Among 14 crystals that contain zirconium, the aim is to find a crystal with a formation energy of -1.876 eV/atom, within 0.090 eV/atom. The calculations use r2SCAN in GPAW 26.7.0 and treat one candidate at a time.

For each candidate, the mean nearest-neighbour distance is already known from earlier calculations and is given below.

\begin{tabular}{lrr}
\hline
candidate & structure & mean nearest-neighbour distance (Å) \\
\hline
SrZrPI & R3m & 2.85 \\
ZrWSn2Se8 & C2/m & 2.61 \\
ZrAl2PbO6 & P4/mmm & 1.99 \\
ZrCuGe2 & P4/nmm & 2.60 \\
CaZrPI & R3m & 2.80 \\
ZrTiSi4 & C2/m & 2.52 \\
ZrTa3Si4 & Pm & 2.52 \\
ZrTi2C3 & P-3m1 & 2.22 \\
Zr2HfTiSi4 & Pm & 2.57 \\
ZrHfCN & Cm & 2.29 \\
Zr3CoPd2Ge3 & Amm2 & 2.56 \\
ZrHfTiN3 & P3m1 & 2.22 \\
ZrHf2O6 & Immm & 2.19 \\
ZrZn & CsCl type & 2.88 \\
\hline
\end{tabular}

Among crystals that contain zirconium, a larger mean nearest-neighbour distance has mostly gone with a higher formation energy in earlier results, and the search uses this as a guide.

The search starts with ZrAl2PbO6, which gives a formation energy of -2.728 eV/atom.

With the value too low, a candidate with a larger mean nearest-neighbour distance follows. ZrHfTiN3, whose mean nearest-neighbour distance is 2.22 Å, gives -1.896 eV/atom.

This is the crystal sought, since its result meets the target of -1.876 eV/atom.